The aim is to find the pressure at which the change in volume per atom of NaCNO (R3m) reaches −14.73 %, within 0.60 %. This is determined by calculations with r2SCAN+rVV10 in VASP. No settings other than 2.5, 5, 7.5 and 10 GPa are accessible in the calculations.

Starting at 2.5 GPa gave −6.55 %. A value that was too high was obtained with the first run, which used an extreme setting. Settings on one side only are left to be tried. 7.5 GPa was run next and yielded −14.66 %. With this result inside the tolerance, the search was concluded after two runs.